The maximum zone-centre phonon frequency without LO shift of TaMoS4 (P-6m2) as a function of biaxial strain in the (0001) plane

We search for the biaxial strain in the (0001) plane that brings the maximum zone-centre phonon frequency without LO shift of TaMoS4 (P-6m2) to 450.1 cm⁻¹ within 0.6 cm⁻¹, using PBE+D3(BJ) in the unnamed code. Runs are available at -1, -0.5, 0, +0.5 and +1 % and at no other setting.

The search begins at 0 %, which gives 447.1 cm⁻¹. The result is too low. One point does not fix the direction, so we test -0.5 %, which yields 450.1 cm⁻¹. The result lies within the tolerance, which ends the search after two runs.